# Screening crystals that contain caesium for a target Debye temperature

Goal: among 10 crystals that contain caesium, find one with a Debye temperature of 148.67 K within 5.00 K. Each candidate is calculated in turn with PBE using the unnamed plane-wave code.

The volume per atom of each candidate is known from earlier calculations, as listed below.

```
candidate     structure  volume per atom (Å³)
CsYZnTe3           Cmcm                 37.63
CsRb3K2Br6         Cmmm                 36.73
CsNiCl3        P6_3/mmc                 28.23
CsTe2O6            R-3m                 16.40
CsLiCrO4          F-43m                 19.89
Cs2Rb3KBr6         Cmmm                 38.24
CsScMo2O8         P-3m1                 20.96
Cs2MoCl6          Fm-3m                 33.16
Cs3Rb2Ca2As3       Imm2                 39.30
Cs4TiGeCl12        R-3m                 33.07
```

For crystals that contain caesium, a larger volume per atom has mostly gone with a lower Debye temperature in earlier results. The choice is guided by that. The first candidate is CsLiCrO4, and its Debye temperature comes out as 247.04 K. Since the result exceeds the target, CsNiCl3 follows, with a larger volume per atom of 28.23 Å³, and yields 149.98 K. The search ends here, after two runs: this crystal meets the target, 148.67 K.